### Locating a prescribed minimum direct gap within a set of crystals of space group I-4m2

Among 12 crystals of space group I-4m2, the aim is to find one with a minimum direct gap of 1.492 eV, within 0.090 eV. The minimum direct gap is calculated with PBEsol in VASP, one candidate at a time. Before these calculations, all structures had been relaxed with PBE. The mean atomic mass is already known for every candidate. The table below lists it.

| candidate | mean atomic mass (u) |
|---|---|
| HfTiO4 | 48 |
| Al3SbAs2 | 59 |
| HfSi2GeO8 | 36 |
| AlGa4N5 | 38 |
| AlGa4As5 | 68 |
| Al3AsP2 | 36 |
| Cd3Te2S | 104 |
| Si4Ge5Sn | 59 |
| Si6GeC7 | 23 |
| ZrHfSi2O8 | 38 |
| Al2Ga3P5 | 42 |
| Sc2GeTe4 | 96 |

Earlier work on crystals of space group I-4m2 links the mean atomic mass to the minimum direct gap inversely. Where the mean atomic mass is higher, the minimum direct gap mostly falls. This guides the selection.

First, AlGa4As5 is examined. Its minimum direct gap is 0.391 eV. The result is below the target. Moving to a lower mean atomic mass leads to Al2Ga3P5, whose mean atomic mass is 42 u. The calculation gives 1.445 eV. This is the crystal that was looked for. No further candidate needs to be examined.